Matching a target elastic constant C12 within crystals of three elements

The task is to find, among 10 crystals of three elements, one with an elastic constant C12 of 42.99 GPa within 6.00 GPa. Each candidate is calculated in turn with PET-OMat-S in UPET.

Earlier calculations give the following values of volume per atom for the candidates.

| candidate | volume per atom (Å³) |
|---|---|
| HfW4C5 (R-3m) | 10.885 |
| TiTaCo2 (P4/mmm) | 13.541 |
| LaNi2Si3 (P6/mmm) | 15.147 |
| SrVP2 (I4/mmm) | 19.768 |
| Ru6WMo (P-6m2) | 14.289 |
| NbCrN2 (P-6m2) | 9.733 |
| TiV3W8 (P-4m2) | 16.953 |
| LiTiS2 (R-3m) | 16.061 |
| Ga2Ni6P (P-62m) | 11.739 |
| V2SiC (R-3m) | 11.577 |

For crystals of three elements, earlier results suggest that a larger volume per atom mostly comes with a lower elastic constant C12. The candidates are picked with this in mind.

Starting with TiTaCo2, the result is 142.09 GPa. That is too high, so a crystal with a larger volume per atom comes next: SrVP2, with a volume per atom of 19.768 Å³. It gives 38.95 GPa. That matches the target of 42.99 GPa, and the search stops after two runs.